Ti7NiSi8 (Cm): adjusting biaxial strain in the (001) plane to reach a set mean nearest-neighbour distance

At what biaxial strain in the (001) plane does Ti7NiSi8 (Cm) have a mean nearest-neighbour distance of 2.439 Å, within 0.003 Å? PBE runs in Quantum ESPRESSO are used to find out. The available settings are -4.5, -3, -1.5 and 0 %, and nothing in between can be run.

At -4.5 %, the first result is 2.397 Å. The value so far is too low. Since stretching a crystal usually moves its atoms apart, the next setting is -3 %. It gives 2.416 Å. Drawing a straight line through the last two results puts the target at about -1.2 %. The run at -1.5 %, the nearest setting, gives 2.439 Å. Here the search ends, since the result is within the tolerance.

The table gives every run, in order of execution.

```
strain (%)	mean nearest-neighbour distance (Å)
-4.5	2.397
-3	2.416
-1.5	2.439
```